# Finding the strain along [001] under uniaxial stress that gives NbNi3 (I4/mmm) the wanted uniaxial stress

At which strain along [001] under uniaxial stress does NbNi3 (I4/mmm) have a uniaxial stress of -3.379 GPa? We accept a deviation of 0.300 GPa. The calculations use PET-OMat-S in UPET 0.3.1. You can run the calculation at -2, -1, +1 and +2 %, but at no other setting.

First we calculate at +1 %. This gives 1.644 GPa. The value so far is too high. Since more stretching needs more tensile stress, we move to -2 %. It gives -3.460 GPa. This is close enough to -3.379 GPa. We stop after two runs. Between the runs, interpolation gives exactly -3.379 GPa at about -1.95 %.